### Search for a target formation energy among crystals that contain silicon

Among 10 crystals that contain silicon, we seek one with a formation energy of -1.0209 eV/atom within 0.0400 eV/atom. The formation energy is calculated for one candidate at a time with PBE in GPAW. Previously calculated values of the volume per atom are available for all candidates and are reported in the table that follows.

```
candidate          volume per atom (Å³)
SiGeN2O (P2_1)                     13.3
Zr3Si5Ge8 (Pmm2)                   23.9
Si3GeC2 (C222_1)                   13.6
Si5Ge5Sn2 (P3m1)                   24.3
Hf2TiWSi8 (C222)                   15.1
HfNbSi (P3m1)                      19.2
Si5Sn3 (P-43m)                     25.8
TiSi4GeN8 (F-43m)                   9.2
VSi (Pnma)                         13.3
Si12Ge3C (R3)                      17.7
```

Among crystals that contain silicon, previous calculations indicate that a larger volume per atom generally accompanies a higher formation energy, and the selection is made accordingly.

We begin with HfNbSi, for which the formation energy comes out as -0.1529 eV/atom. With the result too high, SiGeN2O is selected for its smaller volume per atom (13.3 Å³). Its calculated value is -1.0115 eV/atom. This crystal is therefore the one sought, and the search ends after two runs.